The task: find the pressure at which Ga2CO (P3m1) has a lattice parameter c of 5.150 Å, to within 0.008 Å. We compute with PBE in Quantum ESPRESSO. Only 0, 2.5, 5, 7.5 and 10 GPa are available as settings for the runs.

The first run, at 7.5 GPa, gives 5.188 Å.
The current result is too high. We use the fact that pressure usually shortens the lattice parameters and choose 10 GPa as the next setting. This run gives 5.153 Å.
With this run the target 5.150 Å is met within the tolerance. The search is complete after two runs.